We seek, among 14 crystals of space group I-4m2, one whose minimum direct gap is 2.32 eV within 0.09 eV, calculating the minimum direct gap of one candidate at a time with AM05 in SIESTA. The table lists the volume per atom of each candidate as obtained in earlier calculations.

| candidate | volume per atom (Å³) |
|---|---|
| Ga2InN3 | 12.863 |
| Al2In3P5 | 23.711 |
| Zn5TeSe2S2 | 22.800 |
| Si2Ge3Sn | 23.911 |
| Al2In3As5 | 26.488 |
| Sc2AlInN4 | 11.029 |
| TiSiO4 | 10.112 |
| NbAlO4 | 11.539 |
| NaLu2AgO4 | 13.274 |
| AlGa2As3 | 23.277 |
| TiSnO4 | 13.001 |
| NaLiLu2O4 | 12.292 |
| TiGeO4 | 11.299 |
| ZrHfS4 | 22.982 |

Trend for crystals of space group I-4m2 from earlier results: larger volume per atom, mostly smaller minimum direct gap. The candidates are chosen accordingly.

The first candidate is NaLiLu2O4. Its minimum direct gap: 3.99 eV. Since the last result is too high, the next candidate has a larger volume per atom: Zn5TeSe2S2, at 22.800 Å³, giving 1.22 eV. Too low, so a crystal with a smaller volume per atom is next: NaLu2AgO4, with volume per atom 13.274 Å³. It gives 2.29 eV. The result matches the target 2.32 eV, so this is the crystal looked for. The search stops after three runs.